Calculations with PBEsol, performed in the unnamed code, are used to find the strain along [1-100] under uniaxial stress that brings the uniaxial stress of Ga5AsP4 (R3m) to -1.476 GPa within 0.200 GPa. Runs are possible at -1.6, -0.8, +0.8 and +1.6 % only, and no other settings were considered.

Starting at -0.8 %, the calculation yields -1.065 GPa. The last value was found to be too high. This points to the side of -1.6 %, because more stretching needs more tensile stress, and a value of -2.138 GPa was obtained with that setting. The search was ended without a match. Although -1.476 GPa lies between the results of -1.6 % and -0.8 %, adjacent in the set of available settings, both deviate by more than the tolerance. The nearest value, -1.065 GPa, was obtained with -0.8 %, and interpolation places the target at about -1.11 %.